Using Quantum ESPRESSO with PBEsol, runs at several settings were made to find the biaxial strain in the (110) plane at which the mean nearest-neighbour distance of AlSb (zinc blende) is 2.6739 Å, within 0.0030 Å. Only the settings -3, -1.5, 0, +1.5 and +3 % were available for the runs.

The first run, at 0 %, gives 2.6654 Å. Physics gives a clear hint here: stretching a crystal usually moves its atoms apart. With the value too low, the next setting to try was +3 %, and it produced 2.6859 Å. The last two runs give a straight line that meets the target at roughly +1.2 %, and the run at the closest available setting, +1.5 %, gives 2.6753 Å. This is close enough to the target of 2.6739 Å, so the search ended after three runs.

For reference, every run from this search is collected in the following table, in the order they were made.

```json
[
  {"strain (%)": 0, "mean nearest-neighbour distance (Å)": 2.6654},
  {"strain (%)": 3, "mean nearest-neighbour distance (Å)": 2.6859},
  {"strain (%)": 1.5, "mean nearest-neighbour distance (Å)": 2.6753}
]
```